To find which of 13 crystals that contain copper reached a Debye temperature of 328.6 K, within 8.0 K, candidates were calculated singly with MACE-MPA-0 in MACE.

Below are the candidates together with their volume per atom, as found in earlier calculations.

<table>
<tr><th>candidate</th><th>structure</th><th>volume per atom (Å³)</th></tr>
<tr><td>YCoCu</td><td>Imma</td><td>15.867</td></tr>
<tr><td>CuAuSn6Bi2</td><td>C2</td><td>26.592</td></tr>
<tr><td>HfCu2Se3</td><td>C2/m</td><td>21.552</td></tr>
<tr><td>Hf2InCuO6</td><td>R3</td><td>12.779</td></tr>
<tr><td>CuAgIrRu</td><td>P3m1</td><td>14.554</td></tr>
<tr><td>AlCoCu</td><td>P3m1</td><td>12.179</td></tr>
<tr><td>Cu4Pt</td><td>R-3m</td><td>12.993</td></tr>
<tr><td>CuCl</td><td>wurtzite</td><td>20.062</td></tr>
<tr><td>CoCu3</td><td>R-3m</td><td>11.686</td></tr>
<tr><td>Mn2Cu4PtSnS8</td><td>Amm2</td><td>19.552</td></tr>
<tr><td>MgZnAlCuTe4</td><td>I-4</td><td>30.252</td></tr>
<tr><td>Cu4Hg2GeSnTe8</td><td>Amm2</td><td>30.619</td></tr>
<tr><td>BaSrCuTeO2</td><td>P4mm</td><td>21.159</td></tr>
</table>

For crystals that contain copper, earlier results suggested that a larger volume per atom usually meant a lower Debye temperature, so the search followed that lead. The search began with MgZnAlCuTe4, which gave 207.9 K. That was too low, so the next candidate had a smaller volume per atom: BaSrCuTeO2, with 21.159 Å³. It gave 278.9 K. A straight line through the last two results put the target at a volume per atom of about 14.794 Å³. Of the remaining candidates, CuAgIrRu came nearest, with 14.554 Å³, and it gave 300.5 K. The value was too low, pointing to a smaller volume per atom. The next candidate, AlCoCu with 12.179 Å³, gave 415.8 K. A linear estimate from the last two results pointed to a volume per atom of roughly 13.975 Å³. The closest candidate left was Cu4Pt (12.993 Å³), which gave 324.4 K. The match was close enough to 328.6 K, and the search among the crystals ended with this one.